Solution: choosing the strain along [100] under uniaxial stress that gives TiAg (P4/nmm) its wanted uniaxial stress

Problem: at which strain along [100] under uniaxial stress does the uniaxial stress of TiAg (P4/nmm) reach -1.431 GPa, within 0.100 GPa? Calculations with PET-MAD-S 1.6 in UPET answer this. Only the following settings are available: -1.5, -0.75, +0.75 and +1.5 %.

To begin, +0.75 % is tried, giving 0.477 GPa.
Known from physics: more stretching needs more tensile stress. With the current value too high, the search moves to -1.5 % and obtains -1.373 GPa.
Since this lies within the tolerance of the target value, no further runs are needed.